The question considered is which share of Co replaced by Ni brings the lattice parameter a of Al2Co (antifluorite) to 5.623 Å, with a tolerance of 0.001 Å. It is answered by PBEsol calculations in the unnamed code. The search is restricted to the computed settings, namely 0, 25, 50, 75 and 100 %.

The first run, at 100 %, gives 5.632 Å. The search began at the end of the range of settings. That result exceeded the target, which leaves settings in only one direction. Accordingly, 75 % followed, with a result of 5.626 Å. The last step moved in the right direction but not far enough. The next run, at 25 %, gives 5.613 Å. Between 25 % and 75 % the result passes the target. The intermediate setting 50 % is therefore tried, giving 5.619 Å. The closest result, 5.626 Å, was obtained with 75 %, but it is not within the tolerance. Neither is the result of the neighbouring setting. The two settings, 50 % and 75 %, give values on either side of 5.623 Å, and a linear estimate places the target at approximately 64 %.